The aim here is to find the pressure at which BaCaCu2O4 (Amm2) attains a lattice parameter c of 16.059 Å, to within 0.007 Å. The answer comes from calculations with PET-OMAD-S, run in UPET. Calculations are available only at the following settings: 0, 2, 4 and 8 GPa.

An initial run is made at 0 GPa, and it gives 16.086 Å.

It is well established that pressure usually shortens the lattice parameters. As the current result was too high, the setting 2 GPa was the sensible next choice, and it returned 16.055 Å.

This meets the target within the tolerance, and two runs were needed in all.

Between the runs, the value should pass through exactly 16.059 Å at approximately 1.74 GPa.